Among 14 crystals that contain selenium, a crystal is sought whose minimum direct gap lies within 0.09 eV of 0.95 eV. The minimum direct gap is obtained candidate by candidate from TASK calculations in VASP. Before the present calculations, HSE06+D3 had been used to relax the crystal structures.

The known values of mean atomic mass for the candidates are collected in the table below.

| candidate | mean atomic mass (u) |
|---|---|
| PH2SeC8F3 (P-1) | 17.7 |
| MoSe2 (R3m) | 84.6 |
| Sb2TeSe2 (R-3m) | 105.8 |
| Se2C (P4_2/mnm) | 56.7 |
| Al2Se5 (C2/m) | 64.1 |
| Bi4As2Se3 (P-3m1) | 135.9 |
| SeC (Pnma) | 45.5 |
| AsSe2 (C2) | 77.6 |
| H3SeC4 (P2_1/c) | 16.3 |
| Bi4Sb2Se3 (P-3m1) | 146.3 |
| Se2C (rutile) | 56.7 |
| BiSe2 (C2/m) | 122.3 |
| Sb2TeSe2 (R3m) | 105.8 |
| SiSe2 (CdI2 type) | 62.0 |

Among crystals that contain selenium, earlier results indicate that a higher mean atomic mass mostly goes with a smaller minimum direct gap. The selection of candidates is guided accordingly. The search started from Al2Se5, for which the calculated minimum direct gap is 2.16 eV. The last result is too high, so a crystal with a higher mean atomic mass was taken next: BiSe2, with a mean atomic mass of 122.3 u. It gave 1.48 eV. Since the value exceeds the target, the next candidate was chosen with a higher mean atomic mass. This is Bi4Sb2Se3, at 146.3 u, and the result was 0.96 eV. As this agrees with the target of 0.95 eV, the crystal in question is the one sought, found after three runs.